### A search over the share of Sn replaced by Pd for a target lattice parameter a in SnO2 (rutile)

The aim is a lattice parameter a of 4.724 Å for SnO2 (rutile), within 0.003 Å, by changing the share of Sn replaced by Pd. Each setting was calculated with r2SCAN+D3(BJ)-ATM, using the unnamed code. One thing to be aware of is that the setting cannot be varied freely. Runs are possible at 0, 6.25, 12.5 and 25 % and at no other values.

Starting at 0 %, the value is 4.750 Å.

Starting at an extreme setting has a useful consequence here: the value was too high, so every remaining candidate lies on the same side. The next run used 12.5 % and returned 4.722 Å.

That is within the tolerance, so the search stops here.

By interpolation between the runs, the setting for exactly 4.724 Å is about 11.61 %.